Finding the strain along [0001] under uniaxial stress that gives BeHgS2 (R3m) a desired mean nearest-neighbour distance

To find out which strain along [0001] under uniaxial stress gives BeHgS2 (R3m) a mean nearest-neighbour distance of 2.2386 Å, within 0.0010 Å, we carry out a series of PET-OMat-S calculations in UPET. Calculations are available only at the following settings: 0, +1.2, +2.4 and +3.6 %.

The search opens with a run at 0 %, which gives 2.2140 Å.

The value so far is too low. Since stretching a crystal usually moves its atoms apart, the next setting to try is +1.2 %, which gives 2.2213 Å.

The last two runs, joined by a straight line, suggest about +4.0 %. We therefore try +3.6 %, the nearest available setting, which gives 2.2386 Å.

This is within the tolerance, so the search ends here after three runs.